**Screening of crystals of space group P6_3/mmc for a chosen c-axis product of resistivity and mean free path**

Among 11 crystals of space group P6_3/mmc, one with a c-axis product of resistivity and mean free path of 15.05 ×10⁻¹⁶ Ω m², within 1.00 ×10⁻¹⁶ Ω m², was sought by calculating candidates in sequence with the unnamed plane-wave code and PBEsol. For each candidate, the volume per atom was already available from earlier calculations. These values are as follows.

| candidate | volume per atom (Å³) |
|---|---|
| Rh | 13.5 |
| Ti2Zn | 15.5 |
| Ti2S | 15.5 |
| Pd | 14.6 |
| SrRhAs | 22.5 |
| LaRuSi | 20.9 |
| CdCuP | 16.5 |
| NaCuSi | 19.5 |
| TiGe | 20.8 |
| Zr2S | 19.7 |
| ReC2 | 9.4 |

In earlier results for crystals of space group P6_3/mmc, those with a larger volume per atom mostly had a larger c-axis product of resistivity and mean free path. I relied on this when choosing the next candidate.

A first calculation for Rh gave 3.44 ×10⁻¹⁶ Ω m². The value was too low. Ti2Zn has a larger volume per atom (15.5 Å³) and gave 5.75 ×10⁻¹⁶ Ω m². With the result too low, a larger volume per atom was called for, and NaCuSi (19.5 Å³) came next, giving 14.80 ×10⁻¹⁶ Ω m². This crystal is the one that was sought, and the search ended after three runs.